This search looks for the thickness of a film with (100) faces that gives MgIn3 (I4/mmm) a mean nearest-neighbour distance of 3.2152 Å, with a tolerance of 0.0030 Å. All runs use r2SCAN in the unnamed code. Runs are available only at 4.6, 6.9, 9.2 and 11.5 Å.

The search starts at 9.2 Å, which gives 3.1993 Å. Since the value is too low and its trend unknown, the next run goes to 6.9 Å and gives 3.1808 Å.

The direction was wrong. On the other side, at 11.5 Å, the result is 3.2143 Å. This meets the target of 3.2152 Å within the tolerance, and the search stops after three runs.